### Finding the pressure at which Fe2GeP (P-6m2) reaches a target Fermi velocity

The task is to find the pressure at which Fe2GeP (P-6m2) has a Fermi velocity of 2.11 ×10⁵ m/s, to within 0.01 ×10⁵ m/s. Calculations with PBE, performed in VASP, provide the answer. Only the settings 0, 2.5, 5, 7.5 and 10 GPa can be used in the calculations.

A first calculation is made at 5 GPa. The result is 2.15 ×10⁵ m/s. This is too high. Since a single run does not show in which direction to proceed, a second run is made at 7.5 GPa. It gives 2.18 ×10⁵ m/s.

From the last two runs, a linear estimate gives about 1.7 GPa. The next run is made at 2.5 GPa, the setting closest to it, with the result 2.11 ×10⁵ m/s. With this value the target of 2.11 ×10⁵ m/s is met within the tolerance, and the search is finished.